Our question: which of 13 crystals of three elements has a refractive index of 2.460, within 0.050? We calculate the refractive index for one candidate at a time, with PBE in the unnamed code.

From earlier calculations, we have the following values of band gap.

| candidate | band gap (eV) |
|---|---|
| Al2AsP (C2) | 1.44 |
| AlGa2N3 (P6_3mc) | 2.32 |
| YGa2N3 (P3m1) | 1.23 |
| Cs2PtF6 (P-3m1) | 2.64 |
| HfSiO4 (F-43m) | 4.76 |
| Cs2SnCl6 (Fm-3m) | 2.65 |
| Na3SbS4 (I-43m) | 1.90 |
| YPS4 (I-4) | 1.81 |
| Al2BN3 (Cmc2_1) | 4.67 |
| Rb2SiF6 (Fm-3m) | 6.95 |
| Ga3AlN4 (Cm) | 2.22 |
| CdZnS2 (P-4m2) | 1.37 |
| SnPbO3 (cubic perovskite) | 1.04 |

We can use a trend seen in crystals of three elements. Those with a larger band gap mostly have a lower refractive index.

We start with Al2AsP. The result is 2.964. Since the value exceeds the target, the next candidate should have a larger band gap. This is Cs2SnCl6, at 2.65 eV, which yields 1.642. A linear estimate from the last two results points to a band gap near 1.90 eV. The closest remaining candidate is Na3SbS4, with 1.90 eV. Its result is 2.176. Since the value is too low, a crystal with a smaller band gap is chosen next. This is YPS4, with 1.81 eV, and it gives 2.441. We have found the crystal we were looking for. The search is over.